The share of O replaced by S is varied until the density of HfTi3O8 (Cmmm) lies within 0.080 g/cm³ of 5.578 g/cm³. The density is obtained with PBE in VASP. Only the settings 0, 25, 50, 87.5 and 100 % are available for calculation.

The first run, at 100 %, gives 3.892 g/cm³. At the starting setting, which lies at one end of the range, the value came out too low. All remaining candidates lie on one side of this setting. Of these, 87.5 % was run next. Its result is 3.973 g/cm³. A larger step in the same direction is needed. The run at 25 % gives 5.118 g/cm³. The target has not yet been reached in this direction. The next run is at 0 % and gives 5.571 g/cm³. This is within the tolerance. The search is complete.